## InCuCl4 (P2/m): choice of pressure for a target minimum direct gap

The target is a minimum direct gap of 0.849 eV for InCuCl4 (P2/m), with a tolerance of 0.020 eV. The setting varied is pressure. Each run is a PBE+D3(BJ) calculation in Quantum ESPRESSO 7.5. Only 0, 2, 4 and 8 GPa can be used as settings.

The first calculation is done at 0 GPa. It gives 0.513 eV. The search began at the end of the range. That first value was too low. So the remaining settings all lie on one side. Next comes 4 GPa, which gives 0.682 eV.

The next setting comes from a straight line through the last two runs, which gives about 8.0 GPa. The nearest available choice is 8 GPa. The run there gives 0.836 eV. That meets the target. The answer is 8 GPa, with 0.836 eV.